Among 10 point defects in crystals that contain magnesium, we look for one with a substitution energy of -2.6 eV, within 0.2 eV, calculating the substitution energy with MACE-MPA-0+D3(BJ) in MACE for one candidate at a time. The following table collects the change in volume per atom for each candidate, as obtained in earlier calculations.

```
candidate	crystal structure	defect	change in volume (%)
MgZnO2	P3m1	Al-doped, cell of 32 atoms	-0.24
Mg3ZnO4	P4/mmm	Al-doped, cell of 32 atoms	0.30
NaMgBO3	C2/c	Ge-doped, cell of 36 atoms	5.17
MgCdTe2	P3m1	Sb-doped, cell of 36 atoms	1.18
MgBr2	CdI2 type	Se-doped, −0.5% biaxial strain in the (0001) plane, cell of 27 atoms	2.16
MgTiAu2Ge2	R3m	Sb-doped, cell of 24 atoms	2.07
MgGeP2	Pna2_1	Al-doped, cell of 32 atoms	0.87
Mg4GeSnO8	P3m1	Zn-doped, cell of 28 atoms	0.31
Mg2TiSiO6	R3	B-doped, cell of 40 atoms	2.16
MgCdCl4	C2/m	Sb-doped, cell of 36 atoms	2.38
```

For point defects in crystals that contain magnesium, earlier results indicate that the substitution energy is mostly higher where the change in volume per atom is larger. We rely on this when choosing candidates.

Calculating Sb-doped MgTiAu2Ge2 first, we find a substitution energy of 0.0 eV.

To bring the result down, we pick a crystal with a smaller change in volume per atom, namely Al-doped Mg3ZnO4 (0.30 %), and obtain -1.5 eV.

Since the value is too high, the next candidate should have a smaller change in volume per atom. We chose Al-doped MgZnO2, with -0.24 %, and found -2.7 eV.

This is close enough to -2.6 eV to satisfy the tolerance, and we take this crystal as the result.